The question was which of 14 crystals of space group C2/m that contain cobalt had a density of 3.46 g/cm³, within 0.06 g/cm³. We calculated the density one candidate at a time, with MEAM in LAMMPS.

The mean atomic mass was already known for every candidate. It is listed below.

| candidate | mean atomic mass (u) |
|---|---|
| MnFe2Co2 | 57 |
| CoNi6 | 59 |
| MnFe2Co | 56 |
| MnCo | 57 |
| Co3Pd | 71 |
| Co6Pd | 66 |
| Co4Pd3 | 79 |
| CoCu2 | 62 |
| Co2Cu | 60 |
| Fe4Co | 56 |
| Fe5Co3 | 57 |
| CoNi5 | 59 |
| Al6Co | 32 |
| Fe3CoNi8 | 58 |

For crystals of space group C2/m that contain cobalt, earlier data linked mean atomic mass and density. A higher mean atomic mass mostly came with a higher density. That guided which candidate we tried.

1. Fe4Co was calculated first. The density was 8.07 g/cm³.
2. The result was above the target. We chose Al6Co, whose mean atomic mass was lower at 32 u. It gave 3.49 g/cm³.

That result lay within the tolerance. This was the crystal looked for, found after two runs.